How to tune the mean nearest-neighbour distance of Fe2Co2NiPt (P4mm) through the biaxial strain in the (001) plane

At which biaxial strain in the (001) plane does the mean nearest-neighbour distance of Fe2Co2NiPt (P4mm) reach 2.448 Å? We allow a tolerance of 0.001 Å and find the answer with EAM calculations in LAMMPS. The settings available to us are limited to 0, +1.2, +2.4 and +3.6 %, so the search has to stay within these values.

Our first calculation is at 0 %, and the result is 2.441 Å. At this point the result is too low. Here a basic fact helps us: stretching a crystal usually moves its atoms apart. Following it, we choose +1.2 % for the next run and obtain 2.448 Å. This is within the tolerance, so we stop. In total the search needed two runs.